Which share of Tc replaced by Co gives Tc (fcc) a volume per atom of 13.1 Å³, to a tolerance of 0.2 Å³? Runs with WC in Quantum ESPRESSO settle the question. Only the settings 0, 25, 50, 75 and 100 % may be used for the runs.

The initial run is made at 0 % and gives 14.2 Å³.

At the extreme setting used first, the value was too high. This leaves only the settings on one side to be tried. The run at 25 % gives 13.1 Å³. That result lies within the tolerance, and the search is complete.